A search among crystals of space group Cmmm for a given shear modulus

A search was undertaken among 11 crystals of space group Cmmm for a shear modulus of 71.1 GPa, within 4.0 GPa. Candidates are treated individually, with r2SCAN in VASP.

For each candidate, the volume per atom has been determined in earlier calculations. These values are as follows.

```
candidate  volume per atom (Å³)
Sn4TeSe3                  28.50
NbAl6Mo                   15.27
HfSi2SnO8                  9.98
TiGeO4                     9.96
ScWO4                     11.68
AgPd3                     15.49
VMo                       14.45
SnPb3Se4                  28.97
Pb4TeSe3                  30.81
Ge4TeSe3                  23.25
SnPb3Te4                  34.28
```

For crystals of space group Cmmm, a larger volume per atom has mostly been accompanied by a lower shear modulus in earlier results. This relation is used to direct the search.

The search started from ScWO4, for which the calculated shear modulus is 92.5 GPa.

As the value is too high, the search moved to a larger volume per atom, taking AgPd3 (15.49 Å³). The outcome was 51.3 GPa.

A straight line through the last two results places the target at a volume per atom of about 13.66 Å³. Of the remaining candidates, VMo comes nearest, at 14.45 Å³, and it gave 71.4 GPa.

This crystal meets the requirement, and the search is accordingly closed.